Which of 13 crystals that contain niobium has a volume per atom of 12.222 Å³, within 0.200 Å³? The volume per atom is calculated with OFR2 in VASP, one candidate at a time.

The candidates and their known mean atomic mass are as follows.

```
candidate	structure	mean atomic mass (u)
TaNbIn2O8	P2	52.62
Hf2NbN	Cmmm	115.97
Y2TaNbO8	P2	48.30
NbCoGe	half-Heusler	74.82
BaNbO3	cubic perovskite	55.65
ZrTaNb2N4	P3m1	64.25
Nb4Co4SiGe3	P-43m	71.11
NbS	NiAs type	62.48
Hf2TiNbN2	Amm2	87.63
Nb2Al3Ni	P6_3/mmc	54.24
Sr2NbAlO6	Fm-3m	39.11
TaNb	R-3m	136.93
Nb2Al3Pt	P6_3/mmc	76.97
```

Earlier results for crystals that contain niobium show that a higher mean atomic mass mostly goes with a larger volume per atom. This guides the choice of candidates. The first candidate is Sr2NbAlO6, with a volume per atom of 11.742 Å³. The result lies below the target, so Y2TaNbO8 is tried next, as its mean atomic mass is higher (48.30 u). It gives 12.086 Å³. This is within the tolerance, and the search stops at this crystal after two runs.